Calculations with PBE in CP2K were used to find the pressure at which the minimum direct gap of MgCdSn2O6 (R3) came to 1.438 eV, to within 0.020 eV. Runs were available for 0, 4, 8 and 16 GPa, and only for these.

The first run, at 4 GPa, gave 1.590 eV. A second run was made at 0 GPa, because the value was too high and one run did not show the direction. This run gave 1.447 eV. This lay close enough to 1.438 eV, and the search was ended after two runs.